Here's a search for the biaxial strain in the (0001) plane at which HfPd2Te4Se2 (P3m1) has an in-plane stress of -0.945 GPa (tolerance 0.200 GPa). All runs are PBE+D3(BJ), done in VASP 6.6.1. The calculations can only be done at -1.6, -0.8, +0.8 and +1.6 %. Any answer has to come from that set.

The first setting tried is +1.6 %, which gives 1.689 GPa. The value so far is too high. Since more stretching needs more tensile stress, the next setting to try is +0.8 %, which gave 0.885 GPa. Drawing a straight line through the last two results puts the target at roughly -1.02 %. The closest available setting, -0.8 %, gives -0.924 GPa. This one is inside the tolerance, which ends the search.

The table below gathers every run from the steps above, in chronological order.

| strain (%) | in-plane stress (GPa) |
|---|---|
| 1.6 | 1.689 |
| 0.8 | 0.885 |
| -0.8 | -0.924 |